Search among 15 crystals that contain rhodium for a density of 10.7 g/cm³, tolerance 0.2 g/cm³. Method: r2SCAN in the unnamed plane-wave code, one candidate per run. The search starts from the known mean atomic mass of each crystal, listed here.

| candidate | structure | mean atomic mass (u) |
|---|---|---|
| Nb6CoRh | Pm-3 | 89.9 |
| Pt3Rh5 | I4/mmm | 137.5 |
| BaRh2 | cubic Laves | 114.4 |
| VRh3 | P6_3/mmc | 89.9 |
| SrRh2P2 | I4/mmm | 71.1 |
| Al3NiRhRu | P4mm | 57.3 |
| PtRhSi | half-Heusler | 108.7 |
| Al3CuPtRh | P4mm | 73.7 |
| Al6CoRh2Ru3 | Cmmm | 60.8 |
| AlRhRuW | P4mm | 103.7 |
| Cu7Rh | Fm-3m | 68.5 |
| TaRh6Mo | P-6m2 | 111.8 |
| Al2CuRh | Heusler | 55.1 |
| Al2NiRh | Heusler | 53.9 |
| MnRh2Ge | Heusler | 83.3 |

For crystals that contain rhodium, earlier results show a trend: those with a higher mean atomic mass mostly have a higher density. The search uses this.

First candidate: Al2CuRh. Its density is 7.0 g/cm³.

Below target. Next candidate: Nb6CoRh, whose mean atomic mass is higher at 89.9 u. Result: 9.0 g/cm³.

By a straight line through the last two results, the target lies near 119.5 u in mean atomic mass. BaRh2 is closest at 114.4 u. It gives 9.4 g/cm³.

The result is below target. We move to a higher mean atomic mass and pick Pt3Rh5 (137.5 u). Result: 16.0 g/cm³.

Summary after four runs: the wanted crystal should have a mean atomic mass from 114.4 u to 137.5 u. This estimate comes from the results and the search rule. No remaining candidate fits the interval. The best result was 9.4 g/cm³, for BaRh2.